Screening of crystals of space group Cm for longitudinal speed of sound

For 14 crystals of space group Cm, the question is which one reaches a longitudinal speed of sound of 4.02 km/s within 0.10 km/s. One candidate after another is calculated with MACE-MPA-0, using MACE. Each candidate's mean atomic mass, known beforehand, is given in the following table.

| candidate | mean atomic mass (u) |
|---|---|
| NiPd2Sn4 | 107 |
| Al3InSe6 | 67 |
| Y2SiSnO7 | 40 |
| La4S5O | 73 |
| Sc3AlO6 | 26 |
| Zn3HgSe2S2 | 77 |
| GeSn7 | 113 |
| Zn3CuO4 | 40 |
| Al4In2As3N3 | 50 |
| Si5Ge6Sn | 58 |
| Hg2SeS | 128 |
| Al2Ga3AsP4 | 46 |
| AlGa4As5 | 68 |
| YAl2Ga4InN8 | 41 |

Previous results show a trend within crystals of space group Cm: a higher mean atomic mass mostly goes with a lower longitudinal speed of sound. The search uses this to choose. First in line is La4S5O. Its calculated longitudinal speed of sound is 4.31 km/s. The value is above the target. Moving to a higher mean atomic mass, the search turns to Zn3HgSe2S2 (77 u), which gives 3.95 km/s. With this value inside the tolerance, the search is complete after two runs.